This memo tracks a search through 13 crystals of space group R-3m that contain sulfur for an elastic constant C11 of 73 GPa, within 5 GPa. Each candidate is run separately with PET-OMat-S in UPET 0.3.1.

Here is the mean nearest-neighbour distance of each candidate, taken from earlier calculations:

```
candidate   mean nearest-neighbour distance (Å)
Pb5TeSe2S2                               3.0815
Pb7Se3S4                                 3.0367
PbSnS2                                   2.9465
LiTiS2                                   2.5033
Hf2Ni3S2                                 2.3498
LiScS2                                   2.6046
Ge5TeSe2S2                               2.8009
AlCo3SnS2                                2.2808
In2TeS                                   2.9560
Ag2SeS                                   2.6757
Pb2SeS                                   3.0369
ZnPb3S4                                  2.8545
Ga2TeS                                   2.7677
```

Earlier results for crystals of space group R-3m that contain sulfur show that a larger mean nearest-neighbour distance mostly goes with a lower elastic constant C11. We use that to guide the choice.

1. We start with Pb2SeS. Its elastic constant C11 is 79 GPa.
2. That is too high, so we move to a crystal with a larger mean nearest-neighbour distance: Pb5TeSe2S2, at 3.0815 Å. It gives 75 GPa.

This crystal fits the requirement, which wraps up the search after two runs.